Target minimum direct gap for Ge2SnN4 (Imma): search over biaxial strain in the (001) plane

For Ge2SnN4 (Imma), we look for the biaxial strain in the (001) plane at which the minimum direct gap equals 0.9 eV to within 0.1 eV. Each run uses r2SCAN+rVV10 in the unnamed plane-wave code. Runs are possible only at -2, -1, 0, +1 and +2 %, so the answer is limited to these settings.

The search begins at 0 %, which gives 1.2 eV. This is too high, and one run does not show which way to go. A second run at −2 % gives 1.6 eV. Wrong direction: the next run goes to +1 %, on the opposite side, and yields 1.1 eV. Drawing a straight line through the last two points gives about +2.2 %. The nearest setting we can use, +2 %, yields 0.9 eV. This is within the tolerance, so the search stops here.